Among 13 films that contain magnesium, we looked for a minimum direct gap of 2.59 eV, within 0.09 eV. The minimum direct gap was computed with PBEsol in SIESTA for one candidate at a time.

The candidates and their mean nearest-neighbour distance, taken from earlier calculations, are given below.

```json
[
  {"candidate": "MgCd2O3(10-10)", "crystal structure": "P-3m1", "film": "5.6 Å", "mean nearest-neighbour distance (Å)": 2.068},
  {"candidate": "MgZnO2(110)", "crystal structure": "P4/mmm", "film": "12.6 Å", "mean nearest-neighbour distance (Å)": 2.116},
  {"candidate": "MgCdSe2(11-20)", "crystal structure": "P3m1", "film": "6.5 Å", "mean nearest-neighbour distance (Å)": 2.573},
  {"candidate": "KMgBi(100)", "crystal structure": "–", "film": "7 Å, K at the surface", "mean nearest-neighbour distance (Å)": 3.126},
  {"candidate": "CaMg2Bi2(0001)", "crystal structure": "P-3m1", "film": "7.6 Å", "mean nearest-neighbour distance (Å)": 2.938},
  {"candidate": "Mg5Te2S3(100)", "crystal structure": "I-4m2", "film": "6.4 Å", "mean nearest-neighbour distance (Å)": 2.533},
  {"candidate": "MgTe2(110)", "crystal structure": "Pa-3", "film": "12.4 Å", "mean nearest-neighbour distance (Å)": 2.835},
  {"candidate": "MgCdS2(11-20)", "crystal structure": "P3m1", "film": "8.2 Å", "mean nearest-neighbour distance (Å)": 2.436},
  {"candidate": "MgCdTe2(11-20)", "crystal structure": "R3m", "film": "7.0 Å", "mean nearest-neighbour distance (Å)": 2.780},
  {"candidate": "Mg2GeSe3(11-20)", "crystal structure": "P-3m1", "film": "7.9 Å", "mean nearest-neighbour distance (Å)": 2.603},
  {"candidate": "LuMg2ScGa2(110)", "crystal structure": "–", "film": "9 Å, Lu at the surface", "mean nearest-neighbour distance (Å)": 2.750},
  {"candidate": "KMgSb(10-10)", "crystal structure": "P6_3mc", "film": "8.3 Å", "mean nearest-neighbour distance (Å)": 2.965},
  {"candidate": "MgF2(100)", "crystal structure": "rutile", "film": "9.3 Å", "mean nearest-neighbour distance (Å)": 1.971}
]
```

We guided the choice by a trend seen in earlier results for films that contain magnesium. Those with a larger mean nearest-neighbour distance mostly show a smaller minimum direct gap.

We began with KMgBi(100), which gives 0.41 eV. To raise the result, we chose Mg2GeSe3(11-20), whose mean nearest-neighbour distance is smaller (2.603 Å). This gives 1.19 eV. The result falls short of the target. MgCdS2(11-20), with its smaller mean nearest-neighbour distance of 2.436 Å, gives 2.62 eV. The result lies within the tolerance. This crystal is the one sought for a target of 2.59 eV, found after three runs.